Which of 12 crystals of space group I-4m2 has an effective electron mass of 0.294 mₑ, within 0.070 mₑ? We calculate the effective electron mass for one candidate at a time, with PBE in CP2K 2026.2. The crystal structures come from an earlier relaxation with PBEsol. We already know the minimum direct gap of every candidate from earlier calculations. Here they are.

```
candidate   minimum direct gap (eV)
HfSi2GeO8                     1.490
TaSi2BiO8                     1.702
Li2ScInO4                     3.404
YSc2InN4                      0.741
Hf2TiSiO8                     3.759
HfTiSi2O8                     2.711
Ga5SbAs2P2                    0.507
Cd5TeSe4                      0.466
Sc2GeS4                       0.919
Y2GeS4                        1.374
Sc5Al2InN8                    2.418
La3Ti2N3O4                    0.975
```

For crystals of space group I-4m2, earlier results link the two properties: when the minimum direct gap is larger, the effective electron mass is mostly larger. We choose candidates with this in mind. The search begins with Ga5SbAs2P2, at an effective electron mass of 0.047 mₑ. This is too low. So we pick a crystal with a larger minimum direct gap: YSc2InN4, with 0.741 eV. It gives 0.291 mₑ. This is within the tolerance of the target, and the search stops after two runs.